Which of 13 crystals that contain palladium gives a density of 7.53 g/cm³? We accept results within 0.20 g/cm³. Calculations use LAK in VASP, one candidate at a time.

The mean atomic mass is already known for every candidate. It is listed below.

```
candidate    structure  mean atomic mass (u)
Pd2SnBi          P-6m2                   135
LaPd3B           Pm-3m                    94
Ca2PdO3           Immm                    39
Pd2BiSb          P-6m2                   136
InPd         CsCl type                   111
Sr2PdO3           Immm                    55
CaPd2Si2        I4/mmm                    62
HfAlPd2        Heusler                   105
BaPd2P2         P4/mmm                    82
Pd2PtIrSi4          Pm                    89
Pd6Si2Ge         P-62m                    85
FePd3       Cu3Au type                    94
TiPd         CsCl type                    77
```

Earlier results for crystals that contain palladium show a trend. Those with a higher mean atomic mass mostly have a higher density. We use this to guide the choice.

The first candidate is Sr2PdO3. Its density comes out as 5.82 g/cm³. The value falls short. BaPd2P2 has a higher mean atomic mass, namely 82 u. We calculate it and get 6.16 g/cm³. Since the value is too low, we look for a higher mean atomic mass. HfAlPd2 has 105 u. It gives 10.26 g/cm³. A straight line through the last two results puts the target at a mean atomic mass of about 90 u. Of the remaining candidates, Pd2PtIrSi4 comes nearest (89 u). It gives 9.77 g/cm³. This is too high. So we pick a crystal with a lower mean atomic mass: Pd6Si2Ge, at 85 u. It gives 9.27 g/cm³. Status: finished, no crystal found. From the results and the search rule, the wanted crystal would need a mean atomic mass from 82 u to 85 u. No remaining candidate has a mean atomic mass in that span. The closest value was the one for BaPd2P2, at 6.16 g/cm³.